Calculations with HSE06@PBE in GPAW 26.7.0 were made, one candidate at a time, to find which of 9 crystals that contain sodium reached a band gap of 3.6 eV, within 0.2 eV. Prior to these calculations, PBEsol had been used to relax the crystal structures.

The following table lists the known mean atomic mass of each candidate.

```
candidate            mean atomic mass (u)
Na6AsPSe8 (P-4)                     54.73
Ba2NaReO6 (Fm-3m)                   57.99
NaAuCl4 (P2_1/c)                    60.29
NaCa2LiSi2H2O8 (P1)                 18.52
NaTaO3 (P4/mbm)                     50.39
Na2TeO3 (Pma2)                      36.93
NaLi3F4 (Pm-3m)                     14.98
Na3Lu2YS6 (C2/m)                    58.35
NaLaTa2O7 (P4/mmm)                  57.80
```

In selecting candidates, I relied on the trend found earlier for crystals that contain sodium: those with a higher mean atomic mass mostly showed a smaller band gap.

Starting with NaLaTa2O7, the band gap was found to be 4.1 eV. The value exceeded the target, and Na3Lu2YS6, whose mean atomic mass of 58.35 u was higher, was calculated next. It gave 3.3 eV. The value fell short of the target, and Ba2NaReO6, whose mean atomic mass of 57.99 u was lower, was calculated next. It gave 3.5 eV. This crystal met the target within the tolerance, which concluded the search after three runs.